Among 13 crystals of space group P321, we seek one whose formation energy equals −1.1779 eV/atom within 0.0800 eV/atom, evaluating the candidates one after another with MACE-MPA-0 in MACE. The table below gives the volume per atom of each candidate, taken from earlier calculations.

```
candidate    volume per atom (Å³)
GeSnO4                      21.16
SiGeO4                      17.36
TaNbN2                      11.35
SnSiO4                      19.88
Ta5NbFe2S12                 16.87
ZrTiSi2O8                   19.93
Si3GeO8                     16.75
ZrSiO4                      20.82
SiCO4                       11.73
HfGeO4                      22.65
HfSiO4                      20.57
Ta5Nb5N12                   11.28
Ta5V5N12                    10.25
```

Previous results for crystals of space group P321 suggest that their formation energy mostly falls as the volume per atom rises, being lower where the volume per atom is larger. This relation guided which candidates were tried.

For the first candidate, SnSiO4, the calculation gives −2.1866 eV/atom. The value falls short of the target, so the next candidate has a smaller volume per atom. This is Si3GeO8, with 16.75 Å³, and it gives −2.6705 eV/atom. The result for Si3GeO8 moved away from the target, against the rule of thumb, so the volume per atom is not all that counts. The search continues. To raise the result, we choose a crystal with a smaller volume per atom, Ta5V5N12 at 10.25 Å³, which gives −1.0596 eV/atom. From the last two results, a linear estimate suggests a volume per atom of about 10.73 Å³. Among the remaining crystals, Ta5Nb5N12 (11.28 Å³) lies nearest and gives −1.1473 eV/atom. This is the crystal that was sought, and the search ends here.